You wanted to know what biaxial strain in the (0001) plane brings the volume per atom of AlGaCu2O4 (P-3m1) to 10.29 Å³, give or take 0.02 Å³. I ran r2SCAN calculations in VASP to find out. The set-up only allows runs at -0.8, 0, +0.8 and +1.6 %, so I can't check any intermediate values.

The first run, at +0.8 %, gave 10.57 Å³.

So far the value had come out too high. As stretching a crystal usually gives it more volume, the sensible next step was 0 %, and that run gave 10.44 Å³.

Drawing a straight line through the last two results gives about -0.92 % for the target. The closest setting I could use was -0.8 %, and there the result was 10.30 Å³.

That falls within the tolerance, so no further runs were needed.